Using VASP with PBEsol, we searched for the biaxial strain in the (11-20) plane that brought the strain normal to the plane of WSi2 (P6_222) to -1.053 %, within a tolerance of 0.100 %. Only the settings -2, -1, +1 and +2 % were available for the calculations.

The first run, at -2 %, gave 1.093 %. It is known that a crystal that is stretched in a plane usually gets thinner across it. As the current value was too high, +1 % was tried next and yielded -0.511 %.

A linear estimate from the last two runs placed the target near +2.0 %. The run at +2 %, the closest available setting, yielded -0.994 %. This met the target of -1.053 % within the tolerance, completing the search after three runs.

The runs described above were made in the order shown below.

```
strain (%)  normal strain (%)
-2                      1.093
1                      -0.511
2                      -0.994
```